Calculations with PET-MAD-S 1.6 in UPET 0.3.1 were run to find the strain along [001] under uniaxial stress that brought the transverse strain of Sr2TiNbO6 (P4/mmm) to 0.358 % within 0.030 %. No runs could be made outside the settings -1.6, -0.8, +0.8 and +1.6 %.

A first calculation at +0.8 % returned -0.166 %. Because a crystal that is stretched in one direction usually shrinks across it, and because the value so far was too low, the search continued with -1.6 %. This run gave 0.345 %. That value lay within the tolerance, and the search was closed.